We screened 13 crystals of space group P4/mmm that contain chlorine for an elastic constant C33 of 36.16 GPa, within 2.00 GPa, by calculating one candidate at a time with PBEsol in GPAW 26.7.0.

The formation energy of each candidate, known from earlier calculations, is listed below.

| candidate | formation energy (eV/atom) |
|---|---|
| NaLiCl2 | -1.836 |
| LiInTl2Cl6 | -1.205 |
| Cs2NaLaCl6 | -2.163 |
| CsSnBrCl2 | -1.446 |
| K2LiInCl6 | -1.613 |
| Rb4HCl3 | -1.532 |
| Rb2LiInCl6 | -1.636 |
| CsGeI2Cl | -1.143 |
| RbAgCl2 | -1.039 |
| CsCuICl | -0.522 |
| Cs2LiInCl6 | -1.671 |
| NaAgCl2 | -1.139 |
| KAgCl2 | -1.125 |

Candidates were chosen according to earlier findings for crystals of space group P4/mmm that contain chlorine, in which a higher formation energy mostly accompanied a higher elastic constant C33. We began with CsCuICl, which gave 85.33 GPa. This result was too high, so a crystal with a lower formation energy was taken next: Rb4HCl3, with -1.532 eV/atom, gave 36.61 GPa. This crystal was therefore identified as the one sought, and the search ended after two runs.